### Locating the biaxial strain in the (001) plane at which Ti2NiPd3Ge3 (Amm2) reaches a set density

Using GPAW 26.7.0 with PBEsol, we vary the biaxial strain in the (001) plane for Ti2NiPd3Ge3 (Amm2) until its density comes to 8.450 g/cm³, within 0.020 g/cm³. The setting can take the values -1.5, 0, +1.5 and +3 %, and runs at intermediate settings are not possible.

We start at 0 % and obtain 8.591 g/cm³. The value so far is too high. Since stretching a crystal usually lowers its density, the next run moves to +3 %. It gives 8.332 g/cm³. A linear estimate from the last two runs puts the target near +1.6 %. We run at +1.5 %, the closest available setting, and obtain 8.459 g/cm³. With this, the target is met and the search is complete.